12 crystals of space group C2/c are candidates. Goal: formation energy −0.80 eV/atom within 0.09 eV/atom. The formation energy of each is computed in turn with PBE in Quantum ESPRESSO.

The table below lists the volume per atom of every candidate, taken from earlier calculations.

| candidate | volume per atom (Å³) |
|---|---|
| Li2ZrO3 | 10.375 |
| Zn3As2O8 | 14.920 |
| Ta3WC4 | 11.018 |
| MgSiO3 | 11.181 |
| LiAuSe2 | 21.681 |
| K3GaP2 | 37.770 |
| TiSi2O6 | 12.055 |
| BaSe2 | 34.070 |
| Ag2PbO2 | 18.677 |
| ZrTa2C3 | 11.721 |
| Cu2GeO2 | 13.333 |
| MgGeO3 | 11.338 |

For crystals of space group C2/c, earlier results indicate that volumes per atom and formation energies mostly rise together. Candidates are chosen accordingly.

The first candidate is Ag2PbO2, with a formation energy of −0.54 eV/atom.

A candidate with a smaller volume per atom should bring the value down. The next one is Cu2GeO2, whose volume per atom is 13.333 Å³, and it gives −0.67 eV/atom.

Above target. ZrTa2C3, whose volume per atom is smaller at 11.721 Å³, gives −0.77 eV/atom.

This crystal is the one sought. Search complete.